In this example we wanted to know at which biaxial strain in the (100) plane the volume per atom of Ga3In5Te8 (C2) reached 30.06 Å³, within 0.05 Å³. We answered this with PBEsol calculations in GPAW. We could only run calculations at -0.8, 0, +0.8 and +1.6 %, so we limited the search to these settings.

We started at 0 % and got 29.35 Å³. At this point the value was too low. We knew that stretching a crystal usually gives it more volume, so we chose +1.6 % as the next setting, on the side that this pointed to. It gave 30.07 Å³.

This result was within the tolerance. At +1.6 %, the value was 30.07 Å³, close enough to 30.06 Å³, after two runs. Between the runs, an interpolation gave about +1.578 % as the setting for exactly 30.06 Å³.